**The effective electron mass across crystals that contain aluminium: finding a match**

Our goal is a crystal with an effective electron mass of 0.21 mₑ, within 0.03 mₑ, among 9 crystals that contain aluminium. With SCAN in VASP, we calculate one candidate at a time until we find one. The crystal structures used here had been relaxed beforehand with HSE06.

The table below lists the band gap of every candidate, taken from earlier calculations.

```
candidate,structure,band gap (eV)
Lu2ScAlO6,C2/m,4.416
AlGaAg2S4,P222_1,1.910
Y2ScAlO6,C2/m,4.848
ScAlGa2O6,C2/m,2.408
La2ScAlO6,C2/m,4.536
AlGaAg2S4,I-4,1.952
ScAlIn2O6,C2/m,2.174
BaHfAl2O6,R32,3.599
BaTiAl2O6,R32,1.988
```

Among crystals that contain aluminium, earlier results show that the effective electron mass is mostly larger when the band gap is larger, which gives us a sensible order in which to test the candidates.

We begin the search with Y2ScAlO6, obtaining an effective electron mass of 0.96 mₑ.

Because the value is above the target, we look for a smaller band gap and take AlGaAg2S4 (P222_1) (1.910 eV). Its result is 0.21 mₑ.

That makes this crystal the one sought, and no further candidates need to be checked.